**Finding the share of Gd replaced by Y at which Gd2CuO4 (I4/mmm) reaches a set density**

Using r2SCAN in the unnamed code, runs at several settings of share of Gd replaced by Y are made until the density of Gd2CuO4 (I4/mmm) lies within 0.100 g/cm³ of 8.265 g/cm³. Runs can be done only at 0, 25, 50, 75 and 100 %.

To begin, 25 % is tried, giving 7.654 g/cm³. Since the value is too low and a single run gives no direction, a second run follows at 50 %, with 7.080 g/cm³.

The last step went the wrong way, so the next run is at 0 %, on the other side. It gives 8.222 g/cm³. Here the result meets the target of 8.265 g/cm³ within the tolerance, and the search is finished.